**Search over strain along [0001] under uniaxial stress for a given mean nearest-neighbour distance of CdPbTe2 (R-3m)**

Task: set the strain along [0001] under uniaxial stress so that the mean nearest-neighbour distance of CdPbTe2 (R-3m) is 3.1175 Å, within 0.0006 Å. Method: r2SCAN. Program: the unnamed code. Runs are possible only at -2.4, -1.2, 0, +1.2 and +2.4 %.

Run 1 is at 0 %. It gives 3.1108 Å. The value is too low. We know that stretching a crystal usually moves its atoms apart. So we move to +2.4 %. The result is 3.1175 Å. The target 3.1175 Å is met within the tolerance. The search ends here.